The aim is to find which of 8 single layers has an effective electron mass of 0.33 mₑ, within 0.01 mₑ. The effective electron mass is calculated with TPSS in VASP, one candidate at a time. The calculations start from structures that had previously been relaxed with r2SCAN.

Earlier calculations provide the band gap for every candidate. These values are collected in the following table.

```
candidate	band gap (eV)
AlGaIn2SeS3	2.165
Al3GaIn4Se2S6	2.227
BiSbS3	0.928
BiSbTe3	0.833
AlGa3In4Se2S6	2.102
Al2In2SeS3	2.305
BiSbSe3	0.695
Ga2In2SeS3	2.018
```

Earlier results for single layers show that those with a larger band gap mostly have a larger effective electron mass. This trend guides the choice of the next candidate.

We begin with AlGa3In4Se2S6, for which the calculation gives 0.24 mₑ.

Since the last result is too low, Al2In2SeS3 is chosen next for its larger band gap of 2.305 eV. The calculation gives 0.81 mₑ.

A straight line through the last two results puts the target at a band gap of about 2.134 eV. Of the crystals left, AlGaIn2SeS3 comes nearest (2.165 eV), and it gives 0.27 mₑ.

Joining the last two results with a straight line points to a band gap of about 2.181 eV. Among those still untried, Al3GaIn4Se2S6 (2.227 eV) is nearest, and its result is 0.33 mₑ.

This crystal is therefore the one that was looked for, and the search ends here.